For Cs2SnCl6 (Fm-3m), the aim is a volume per atom of 31.25 Å³ within 0.05 Å³. The biaxial strain in the (001) plane is varied, and each setting is calculated with r2SCAN in VASP. The available settings for this search are -1.5, -0.75, 0, +0.75 and +1.5 %, so the answer has to be taken from these alone.

The first run, at 0 %, gives 31.76 Å³. With the value too high, the choice of the next setting follows from the fact that stretching a crystal usually gives it more volume. Accordingly, -0.75 % is tried next, and it yields 31.51 Å³. Drawing a straight line through the two most recent points gives roughly -1.53 % for the target. The closest setting we can use is -1.5 %, and it yields 31.25 Å³. Since this matches the target of 31.25 Å³ within the tolerance, no further runs are needed.